This section finds the biaxial strain in the (0001) plane that gives Si3Ge2C5 (P3m1) a mean nearest-neighbour distance of 1.8908 Å, within 0.0020 Å. All runs used PBE as implemented in ABINIT. Only -3, -1.5, 0, +1.5 and +3 % are available as settings for the runs.

A first calculation at 0 % yields 1.9187 Å.

It is known that stretching a crystal usually moves its atoms apart. The result so far was too high, so the next setting was -1.5 %. This gave 1.9069 Å.

A straight line through the last two runs points to about -3.5 %. The run at -3 %, the nearest setting, gives 1.8894 Å.

The target was 1.8908 Å, and this result is within the tolerance. The search ended after three runs.